We searched 9 crystals that contain antimony for one with a formation energy of -0.22 eV/atom, within 0.01 eV/atom, calculating the formation energy of each candidate in turn with r2SCAN in the unnamed code.

For all candidates, the mean atomic mass was available in advance, as listed in the following table.

| candidate | structure | mean atomic mass (u) |
|---|---|---|
| Zn3Ga3SbAs2S3 | Cm | 64 |
| Al2GaBSbAs5 | R3m | 63 |
| GeBiSbTe4 | P2 | 131 |
| Al2GaBiSb4 | P-4m2 | 102 |
| AgSbS | Pnma | 87 |
| Al3In3Sb2AsP3 | Aem2 | 70 |
| Ni4Sn2BiSb | I4/mmm | 100 |
| Ga4SbP3 | P-43m | 62 |
| AlGa4Sb5 | R3m | 91 |

For crystals that contain antimony, earlier results had shown that the mean atomic mass and the formation energy mostly rose together, with a higher mean atomic mass giving a higher formation energy. We relied on this when choosing.

The search began with Al2GaBiSb4. Its formation energy was calculated as -0.07 eV/atom.

Since the value was too high, the next candidate had a lower mean atomic mass. This was AgSbS, with a mean atomic mass of 87 u, and it gave -0.15 eV/atom.

A linear estimate based on the last two results gave a mean atomic mass of about 74 u. Al3In3Sb2AsP3, with 70 u, came nearest of the candidates left and gave -0.41 eV/atom.

No crystal was found. The guiding rule, together with the values obtained so far, narrowed the expected mean atomic mass to the range from 70 u to 87 u, yet no candidate left untried lay within it. The nearest value came from AgSbS, which gave -0.15 eV/atom.